### Finding the pressure at which CrReS6 (P4/m) reaches a wanted volume per atom

At which pressure does the volume per atom of CrReS6 (P4/m) reach 18.15 Å³, within 0.10 Å³? We answer this with PBEsol calculations in the unnamed code. Runs can be performed at 0, 5, 10 and 20 GPa, but not at any intermediate setting.

A first run at 0 GPa gives 18.91 Å³.

Given that pressure lowers the volume per atom, we step from a result that is too high to 5 GPa. There we find 18.21 Å³. This matches the target of 18.15 Å³ within the tolerance, so the search ends.